## Finding the biaxial strain in the (001) plane that gives K2Te (antifluorite) a chosen in-plane stress

We want the in-plane stress of K2Te (antifluorite) to come to -0.287 GPa, within 0.050 GPa, and ask which biaxial strain in the (001) plane achieves this. The answer comes from PBEsol calculations in VASP 6.6.1. We can carry out runs at -2, -1, +1 and +2 % and at no other settings.

We begin at -2 % and obtain -0.539 GPa.

So far the value is too low. Physics gives a clear hint here: more stretching needs more tensile stress. Following that hint, we move to +1 % and obtain 0.259 GPa.

By a straight-line estimate from the two latest runs, we need about -1.1 %. The closest setting is -1 %, which gives -0.266 GPa.

This is within the tolerance, and the search ends here after three runs.